For CaMgHN (I4_1md), the biaxial strain in the (100) plane is sought at which the volume per atom equals 13.015 Å³ to within 0.030 Å³. The runs use PBE+D3(BJ) in VASP 6.6.1. Calculations can be done at -1.5, -0.75, 0, +0.75 and +1.5 % and at no other setting.

The search begins at +1.5 %, with a result of 13.307 Å³. It is known that stretching a crystal usually gives it more volume. With the current value too high, the search continues at 0 %, which yields 12.994 Å³. This agrees with 13.015 Å³ to within the tolerance, and the search is complete.